**Finding a target band gap within crystals of space group Cm that contain sulfur**

Goal: a band gap of 0.74 eV, with a tolerance of 0.05 eV. Candidates: 9 crystals of space group Cm that contain sulfur. Method: r2SCAN in the unnamed code, one crystal per run.

Candidates and their formation energy, from earlier calculations:

| candidate | formation energy (eV/atom) |
|---|---|
| Mg4Te3S | -1.1728 |
| Sn4Se5S3 | -0.4508 |
| MgZn4HgSe2S4 | -0.9131 |
| Cd2HgSeS2 | -0.6076 |
| Mg4ZnHgSe2S4 | -1.2474 |
| Zn4Cd2TeSe2S3 | -0.7742 |
| Zn4Cd2Te3S3 | -0.6780 |
| Mg2ZnHgTe3S | -0.7951 |
| MgHgS2 | -0.9413 |

In earlier results on crystals of space group Cm that contain sulfur, formation energies and band gaps mostly move in opposite directions: a higher formation energy, a smaller band gap. That guides the choice.

To begin, Zn4Cd2TeSe2S3 was calculated. It gives 0.86 eV. Above target, so Zn4Cd2Te3S3 is chosen for its higher formation energy of -0.6780 eV/atom. It yields 1.01 eV. The rule of thumb fails for Zn4Cd2Te3S3, whose result drifted from the target. More than formation energy is at work. To bring the value down, the next candidate has a higher formation energy: Cd2HgSeS2 (-0.6076 eV/atom). It returns 0.71 eV. That matches 0.74 eV within the tolerance, so this is the crystal.